Which of 13 crystals of space group R3m that contain sulfur comes to a formation energy of −0.8072 eV/atom, within 0.0600 eV/atom, was determined through successive PBEsol calculations in Quantum ESPRESSO 7.5, one candidate per run.

For each candidate, the volume per atom had already been calculated. These values are as follows.

```
candidate    volume per atom (Å³)
ZnCuTeS                     21.54
HgPbSeS                     24.07
LiVSO                       11.00
YCuSO                       15.72
ZnHgS2                      22.14
CdSnS2                      28.26
InCdAsS                     26.51
ScInS2                      21.53
CsS3Cl                      38.89
Zn3Hg2TeS4                  23.08
BaMgSO                      19.61
Zn3Be2Se2S3                 18.32
Cd4Te2SeS                   30.29
```

In earlier results for crystals of space group R3m that contain sulfur, the volume per atom and the formation energy mostly rise together, and this relation guided which candidate came next.

For HgPbSeS, the first crystal calculated, the formation energy is −0.2915 eV/atom. As the value is above the target, Zn3Be2Se2S3 is chosen next for its smaller volume per atom of 18.32 Å³, and it gives −0.7885 eV/atom. This crystal is therefore the one that was sought, and the search ended there.